The aim is to find, among 14 crystals that contain platinum, one with a longitudinal speed of sound of 5.96 km/s (tolerance 0.10 km/s). Each candidate is calculated in turn with PBEsol in VASP 6.6.1. Earlier calculations give the volume per atom of each candidate:

```
candidate     structure  volume per atom (Å³)
CoPt            WC type                  13.1
LaPt2       cubic Laves                  19.3
AgPt3        Cu3Au type                  15.3
YPtBi      half-Heusler                  24.5
TaAlCoPt           P4mm                  13.7
TiTaPtRu           Pmmm                  15.2
Ta2Al3Pt           R-3m                  15.3
AuPt            WC type                  16.0
Al3Pt             Pm-3n                  15.1
PtSn          CsCl type                  18.4
CoNi2Pt3         P4/mmm                  12.9
V3Pt              Pm-3n                  13.4
Cs2PtS2            Immm                  28.0
PtRh3        Cu3Au type                  13.9
```

Following earlier results for crystals that contain platinum, in which a larger volume per atom mostly came with a lower longitudinal speed of sound, the choice is made accordingly. The search begins with Ta2Al3Pt, at 5.55 km/s. Below the target, hence V3Pt next, whose volume per atom of 13.4 Å³ is smaller. Result: 5.97 km/s. That is within tolerance. This crystal is the one looked for, and the search ends.